# Screening crystals that contain indium by bulk modulus

Question: which of 11 crystals that contain indium has a bulk modulus of 23 GPa, within 1 GPa? We calculate the bulk modulus with PBE+D3(BJ) in the unnamed plane-wave code, one candidate at a time.

Here is the volume per atom of each candidate, known from earlier calculations:

```
candidate   structure  volume per atom (Å³)
In6TeSe3S2         Cm                  29.4
ScInSiS          P3m1                  23.9
InTe         P6_3/mmc                  35.4
GaInSeS           R3m                  25.3
In4Se3S3         P2/m                  24.1
Sc2InBiTe6         Pm                  30.3
ScInCS           P3m1                  20.5
GaIn3Se4           Pm                  28.0
In2SeS          P-6m2                  27.9
InP              R-3m                  25.7
Ga3InSe4       P2_1/m                  25.7
```

The choice is guided by earlier results for crystals that contain indium, in which a larger volume per atom mostly meant a lower bulk modulus. Starting with In2SeS, we get a bulk modulus of 28 GPa. Since that is too high, we pick a crystal with a larger volume per atom, namely In6TeSe3S2 at 29.4 Å³. It gives 26 GPa. Join the last two results with a straight line and the target falls at a volume per atom near 31.6 Å³. We take Sc2InBiTe6, with 30.3 Å³, and get 35 GPa. The result for Sc2InBiTe6 moved away from the target, against the rule of thumb. So the volume per atom is not all that counts. The search goes on. Since that is too high, we pick a crystal with a larger volume per atom, namely InTe at 35.4 Å³. It gives 23 GPa. That settles it. This crystal is the one looked for.